At which biaxial strain in its plane does the ionisation energy of As2Te3 (single layer) reach 4.81 eV, within 0.01 eV? Calculations with PBEsol in VASP 6.6.1 are used to find out. The available settings are limited to -0.8, 0, +0.8 and +1.6 %.

At -0.8 %, the first result is 4.65 eV.
Run one used an extreme setting, and its value was too low. That leaves settings on one side only, and +0.8 % comes next, giving 4.80 eV.
That falls within tolerance, which finishes the search in two runs.